**Candidate search by elastic constant C44 across crystals that contain caesium**

To find which of 12 crystals that contain caesium reaches an elastic constant C44 of 21 GPa (within 1 GPa), candidates were run one by one with r2SCAN in GPAW.

Known values of the mean nearest-neighbour distance, from earlier calculations, are as follows.

| candidate | structure | mean nearest-neighbour distance (Å) |
|---|---|---|
| CsLiS | P6_3/mmc | 2.8534 |
| Cs2PtCl6 | Fm-3m | 2.6294 |
| CsGeCl3 | cubic perovskite | 2.8431 |
| CsNa2As | Heusler | 3.3421 |
| CsNa2Sb | Heusler | 3.4949 |
| CsKMgS2 | P-4m2 | 2.8859 |
| CsZn4AsP2 | P4/mmm | 2.5946 |
| Cs2BrCl | Heusler | 3.6708 |
| Cs2PtI6 | Fm-3m | 3.0174 |
| CsHgCl3 | cubic perovskite | 2.8874 |
| CsPbCl3 | cubic perovskite | 3.0699 |
| CsGeI3 | cubic perovskite | 3.2106 |

As earlier results for crystals that contain caesium show, a larger mean nearest-neighbour distance usually means a lower elastic constant C44. Candidates are chosen with this in mind.

The first candidate is CsGeCl3, and its elastic constant C44 comes out as 14 GPa.

Next, CsZn4AsP2, picked for its smaller mean nearest-neighbour distance of 2.5946 Å because the last value was too low. It returns 21 GPa.

This is the crystal the search was looking for, so it ends here.